The aim was to find, among 15 crystals of space group P4_2/mnm that contain oxygen, a crystal with a lattice parameter a of 4.8135 Å within 0.0200 Å. Calculations used PBE in the unnamed code, one candidate after another. The table gives the mean atomic mass, known beforehand for all candidates.

| candidate | mean atomic mass (u) |
|---|---|
| SiO2 | 20 |
| IrO2 | 75 |
| Ti2Sn3O10 | 41 |
| In2WO6 | 57 |
| MoO2 | 43 |
| GeO2 | 35 |
| NbO2 | 42 |
| Al2MoO6 | 27 |
| HfO2 | 70 |
| WO2 | 72 |
| VO2 | 28 |
| In2MoO6 | 47 |
| SnO2 | 50 |
| Fe2TeO6 | 37 |
| ZrO2 | 41 |

We guided the choice by a trend seen in earlier results for crystals of space group P4_2/mnm that contain oxygen. Those with a higher mean atomic mass mostly show a larger lattice parameter a.

We began with MoO2, which gives 4.6684 Å. The result falls short of the target. In2WO6, with its higher mean atomic mass of 57 u, gives 4.8770 Å. A straight line through the last two results points to a mean atomic mass near 53 u. The nearest candidate left is SnO2 (50 u), and it gives 4.8274 Å. Its value matches 4.8135 Å within the tolerance, so this crystal is the one we looked for.